Which of 12 crystals of space group Cm has a Young's modulus of 70.07 GPa, within 2.00 GPa? To find out, we calculate the Young's modulus with GFN1-xTB in tblite 0.8.0 for one candidate after another.

The volume per atom of each candidate is known from earlier calculations and is listed below.

| candidate | volume per atom (Å³) |
|---|---|
| Al2Ga2InAs4P | 22.996 |
| AlGa6As5N2 | 19.992 |
| Ga5InP6 | 22.910 |
| Al2Ga2SbAsP2 | 23.147 |
| Si5Ge4SnC2 | 18.959 |
| WMoSe3S | 18.579 |
| Si6GeSn5 | 26.270 |
| Si10GeSn | 22.830 |
| In6SbAsP4 | 27.823 |
| In5BP6 | 23.548 |
| Al6Ga2As7P | 22.106 |
| Si5Ge2Sn2C | 21.209 |

In earlier results for crystals of space group Cm, the Young's modulus was mostly lower when the volume per atom was larger. The next candidate is chosen with this in mind.

1. The first candidate is Al6Ga2As7P, whose Young's modulus comes out at 77.21 GPa.
2. Since the result exceeds the target, the next choice is Al2Ga2SbAsP2, whose volume per atom of 23.147 Å³ is larger. It yields 79.80 GPa.
3. This did not go as the rule of thumb suggested: Al2Ga2SbAsP2 is further from the target. The volume per atom is only part of the picture, so we continue. Since the result exceeds the target, the next choice is In5BP6, whose volume per atom of 23.548 Å³ is larger. It yields 77.62 GPa.
4. The result lies above the target, so the search moves to a larger volume per atom. Si6GeSn5, at 26.270 Å³, gives 68.32 GPa.

So this is the crystal that was looked for, and no further candidates need to be checked.